Screening of crystals of the CsCl type for a chosen product of resistivity and mean free path

Which of 9 crystals of the CsCl type comes to a product of resistivity and mean free path of 3.9 ×10⁻¹⁶ Ω m², within 0.5 ×10⁻¹⁶ Ω m²? Calculations with PW91 in VASP, made one candidate at a time, answer this. The volume per atom of each candidate is known from earlier calculations and is listed in the following table.

\begin{tabular}{lr}
\hline
candidate & volume per atom (Å³) \\
\hline
TiFe & 12.8 \\
TaSi & 15.8 \\
GaNi & 12.4 \\
RuSi & 12.8 \\
TaV & 15.9 \\
TiRu & 14.6 \\
AlCo & 11.6 \\
TaNb & 18.3 \\
AlRu & 13.6 \\
\hline
\end{tabular}

In earlier results for crystals of the CsCl type, those with a larger volume per atom mostly had a smaller product of resistivity and mean free path. I relied on this when choosing the next candidate.

A first calculation for AlCo gave 17.1 ×10⁻¹⁶ Ω m². This is too high, so I turned to a crystal with a larger volume per atom: TaV, whose volume per atom is 15.9 Å³. It gave 3.9 ×10⁻¹⁶ Ω m². This crystal is the one that was sought, and the search ended after two runs.